In this example we ask at which pressure the minimum direct gap of Sr2HfSnO6 (Fm-3m) reaches 3.815 eV, within 0.020 eV. We answer the question with calculations using optB88-vdW in VASP 6.6.1. All structures had been relaxed beforehand, using PBE. It should be kept in mind that runs are possible at 0, 2, 4 and 6 GPa and at no other settings.

The first run, at 4 GPa, gives 4.099 eV.

The value is above the target, but one run alone does not show which way to move. A second run at 6 GPa yields 4.226 eV.

A linear estimate from the last two runs places the target near −0.5 GPa. The closest setting we can use is 0 GPa, and there the result is 3.826 eV.

This completes the search: 0 GPa gives 3.826 eV, which meets the target. It took three runs in all.